Adjusting strain along [100] under uniaxial stress to reach a set density for WSO (Cmmm)

The strain along [100] under uniaxial stress is sought at which WSO (Cmmm) has a density of 9.045 g/cm³ (tolerance 0.007 g/cm³). Runs are done with PBEsol in VASP. Calculations are restricted to the settings -1, 0, +1 and +2 %.

A first run at 0 % gives a value of 9.085 g/cm³. Status: the value is too high. It is known that stretching a crystal usually lowers its density. Setting +2 % lies on the side this indicates, and its result is 8.986 g/cm³. The last two runs, joined by a straight line, point to roughly +0.8 %. Run at +1 %: 9.040 g/cm³. This agrees with the target within tolerance, which ends the search.

The runs described above are listed below in the order in which they were carried out.

| strain (%) | density (g/cm³) |
|---|---|
| 0 | 9.085 |
| 2 | 8.986 |
| 1 | 9.040 |